The task is to find, among 16 crystals of space group C2, a crystal whose band gap is 3.21 eV to within 0.20 eV. Candidates are computed one by one with PBE in GPAW. We take the structures as relaxed with PBEsol, a separate method from the one behind the tabulated values.

We already have the mean atomic mass for all candidates. These values are listed here.

\begin{tabular}{lr}
\hline
candidate & mean atomic mass (u) \\
\hline
Sn2Se3S & 84.40 \\
Sn4Pb6Te6Se3S & 137.63 \\
AlGaAsP & 50.65 \\
TiC2O6 & 18.65 \\
TaNb3P4 & 72.95 \\
AlIn4As3P2 & 77.30 \\
HfSiO4 & 45.10 \\
ZrHfSn2Se8 & 94.91 \\
Cu3PSe2S2 & 55.46 \\
ZnGa2Te2Se2 & 88.28 \\
ZnIn2Te2Se2 & 101.17 \\
ZrHf2TiNb2N6 & 63.83 \\
TiSi3O8 & 21.68 \\
Si6GeSnO16 & 25.66 \\
Ti2GeO6 & 29.37 \\
ZnAl2Te2Se2 & 76.07 \\
\hline
\end{tabular}

The choice is guided by what earlier results show for crystals of space group C2, namely that a higher mean atomic mass mostly comes with a smaller band gap.

For the first candidate, ZnIn2Te2Se2, the calculation gives 0.69 eV. That is too low, so next we take a crystal with a lower mean atomic mass: AlGaAsP, whose mean atomic mass is 50.65 u. It gives 1.26 eV. To bring the value up, we pick TiC2O6, whose mean atomic mass of 18.65 u is lower. This yields 3.33 eV. That matches 3.21 eV within the tolerance, so this crystal is the one sought, found after three runs.